Calculations with PBEsol in SIESTA are used to find the pressure that brings the band gap of TiSiC2 (P6_3mc) to 0.919 eV, within 0.004 eV. Calculations can be done at 0, 4, 8 and 12 GPa and at no other setting.

A first calculation at 0 GPa yields 1.003 eV. A value that is too high at the outermost setting leaves a single direction open. The search therefore continues with 8 GPa and obtains 0.946 eV. The last two runs, joined by a straight line, point to about 11.8 GPa. At 12 GPa, the nearest setting available, the result is 0.918 eV. With this value the target of 0.919 eV is met, and no further run is needed.